This search looked for a crystal among 8 crystals of space group P-43m whose volume per atom came to 40.7 Å³ within 0.9 Å³, calculating each candidate in turn with PBE in VASP. The candidates and their known values of mean atomic mass were as follows.

```
candidate,mean atomic mass (u)
AsSe4,78.2
Hf3As4,119.3
CoBr4,75.7
Ti4Ta,74.5
PdTe5,124.1
TiB4,18.2
In4SbAs3,100.7
TaVTl6S8,107.2
```

The choice of candidates followed earlier results for crystals of space group P-43m, in which a higher mean atomic mass mostly came with a larger volume per atom.

The first candidate was TiB4, with a volume per atom of 10.5 Å³. The value lay below the target. TaVTl6S8, with a higher mean atomic mass of 107.2 u, was calculated next and gave 29.2 Å³. The result fell short of the target, and PdTe5, whose mean atomic mass was 124.1 u, was chosen for its higher mean atomic mass. It gave 40.8 Å³. With this result, the crystal that had been sought was found after three runs.